I looked for a crystal among 10 crystals of space group I-4m2 with an effective electron mass of 0.40 mₑ, give or take 0.06 mₑ. Each candidate was calculated in turn with revPBE in GPAW. I used structures that had already been relaxed with PBEsol.

Earlier calculations already give the minimum direct gap for all candidates. Here they are:

```
candidate	minimum direct gap (eV)
Mg2HgTe3	1.2
BaCaCu4O4	1.7
MgZn2S3	2.7
Zr2TiSiO8	3.5
TiSiSn2O8	2.1
Zn2HgTe3	0.6
BaCu4PbO4	1.6
Hf2TiSiO8	3.7
Zn2CdS3	1.8
Zn2HgS3	1.1
```

For crystals of space group I-4m2, earlier results point to a pattern: a larger minimum direct gap usually comes with a larger effective electron mass. That is what I went by here.

I started with Zr2TiSiO8, which gives 1.62 mₑ. To bring the value down I chose BaCaCu4O4, with a smaller minimum direct gap (1.7 eV). It gives 0.38 mₑ. That is close enough to 0.40 mₑ, so the search ends with this crystal.